At which biaxial strain in the (0001) plane does the band gap of Mg6TeSeS4 (P3) reach 2.46 eV, within 0.01 eV? We answer this with PBEsol calculations in GPAW 26.7.0. The setting can take the values -3.6, -2.4, -1.2 and 0 %, and runs at intermediate settings are not possible.

At −1.2 %, the first result is 2.58 eV.

Too high, but a single run does not tell us the direction. At −3.6 % the result is 2.45 eV. The result is close enough to 2.46 eV, and no further runs are needed.